A density of states near the Fermi level of 0.509 states/eV per atom, within 0.020 states/eV per atom, is sought among 8 crystals that contain fluorine. The density of states near the Fermi level of each candidate is obtained separately from a PBE+D3(BJ) calculation in Quantum ESPRESSO 7.5.

Values of the mean nearest-neighbour distance from earlier calculations are available for all candidates and are shown below.

| candidate | structure | mean nearest-neighbour distance (Å) |
|---|---|---|
| AuSbPF | P3m1 | 2.39 |
| AuAsPF | P3m1 | 2.31 |
| HgGeF6 | P4/mmm | 1.95 |
| HgSiF6 | P4/mmm | 1.87 |
| SnSbF | P-6m2 | 2.79 |
| AuBiPF | P3m1 | 2.41 |
| HgPbF6 | P4/mmm | 2.13 |
| HgSnF6 | P4/mmm | 2.05 |

The choice is guided by earlier results for crystals that contain fluorine, in which the mean nearest-neighbour distance and the density of states near the Fermi level mostly rise together.

The first candidate is HgSiF6, with a calculated density of states near the Fermi level of 0.088 states/eV per atom.

That is too low, so a crystal with a larger mean nearest-neighbour distance is chosen next: AuSbPF, whose mean nearest-neighbour distance is 2.39 Å. It gives 0.529 states/eV per atom.

The value is close enough to the target of 0.509 states/eV per atom, so the search ends with this crystal.